# Search for the strain along [11-20] under uniaxial stress that yields a specified transverse strain in Si5Ge (P3m1)

For Si5Ge (P3m1), the strain along [11-20] under uniaxial stress is sought at which a transverse strain of −0.416 % is obtained, with a tolerance of 0.040 %. All runs were carried out with r2SCAN in GPAW 26.7.0. The set of settings for which runs are possible is limited to -2.4, -1.2, +1.2 and +2.4 %.

The initial run is performed at +1.2 % and gives −0.214 %. The last value was found to be too high. This points to the side of +2.4 %, because a crystal that is stretched in one direction usually shrinks across it, and a value of −0.426 % was obtained with that setting. This is within the tolerance of the target, −0.416 %, and the search was ended after two runs.